Among 11 crystals that contain lead, the search is for a crystal with a minimum direct gap of 0.72 eV, allowing 0.10 eV. Each candidate's minimum direct gap is computed in turn with WC in FLEUR. All structures entered the calculations already relaxed, the relaxation having been done with r2SCAN.

The candidates are listed below together with their mean atomic mass, which is known beforehand.

\begin{tabular}{lr}
\hline
candidate & mean atomic mass (u) \\
\hline
ZrHfPb2O6 (Fm-3m) & 78 \\
MgPbSeS (Pmm2) & 86 \\
CaZr2PbO6 (Cmmm) & 53 \\
PbSe (rock salt) & 143 \\
SrPbO3 (I4/mcm) & 69 \\
CsPbI2Br (P4/mmm) & 135 \\
HfTiPb2O6 (Imm2) & 74 \\
PbS (P6\_3/mmc) & 120 \\
BaSn2PbO6 (Amm2) & 68 \\
Pb2SeS (P4/nmm) & 131 \\
SrZr2PbO6 (Cmmm) & 57 \\
\hline
\end{tabular}

Previous results for crystals that contain lead reveal that the mean atomic mass and the minimum direct gap tend to move in opposite directions, those with a higher mean atomic mass mostly having a smaller minimum direct gap. This helps to narrow the search. For SrPbO3, the first crystal examined, the result is 0.19 eV. The last result lies below the target, which points to a crystal with a lower mean atomic mass. CaZr2PbO6, at 53 u, produces 2.98 eV. A linear estimate from the last two results gives a mean atomic mass of about 66 u. BaSn2PbO6 is nearest among those left. Its mean atomic mass is 68 u, and it gives 1.67 eV. The search ends without a candidate to propose. Its guiding rule and the values computed so far narrow the mean atomic mass of the desired crystal to the range from 68 u to 69 u, and no candidate left untried falls inside it. Of the crystals examined, SrPbO3 came closest, at 0.19 eV.